To find the pressure at which the lattice parameter a of ScAlO3 (R-3c) comes to 5.0725 Å (within 0.0060 Å), I ran PET-OMat-S calculations in UPET. Settings other than 0, 5, 10, 15 and 20 GPa could not be run, so only those values are covered.

Starting at 0 GPa, the result is 5.1608 Å.

Given that pressure usually shortens the lattice parameters and that the result is too high, 5 GPa is next. That run returned 5.1267 Å.

Linearly, the last two runs point to about 12.9 GPa. I used 15 GPa, the nearest setting, and got 5.0694 Å.

With 5.0694 Å, the run at 15 GPa meets the target, and the search ends after three runs.